Candidates are calculated one after another until one has a mean nearest-neighbour distance of 2.8657 Å, within 0.0200 Å. The pool holds 10 crystals that contain indium. The method is r2SCAN in GPAW.

Already known for all candidates is the mean atomic mass. It appears in the table.

| candidate | structure | mean atomic mass (u) |
|---|---|---|
| AlInP2 | P-4m2 | 51 |
| Ga3InSb2As2 | Amm2 | 90 |
| MgIn4CdTe8 | F-43m | 115 |
| AlGaIn2As4 | P-4m2 | 78 |
| Al5InSb6 | Pm | 82 |
| GaInTe2 | I222 | 110 |
| In4SeC2S | I-4 | 74 |
| Ga2InSb3 | P3m1 | 103 |
| Ga4InN5 | I-4 | 46 |
| Ga2InP3 | P3m1 | 58 |

Earlier results for crystals that contain indium show a trend. Those with a higher mean atomic mass mostly have a larger mean nearest-neighbour distance. This guides the choice of candidate.

First, Ga2InSb3 is calculated. It gives 2.6947 Å. This is below the target. The next candidate should have a higher mean atomic mass. The choice is MgIn4CdTe8 (115 u), which gives 2.8700 Å. With this result the search is complete after two runs. This crystal is the answer.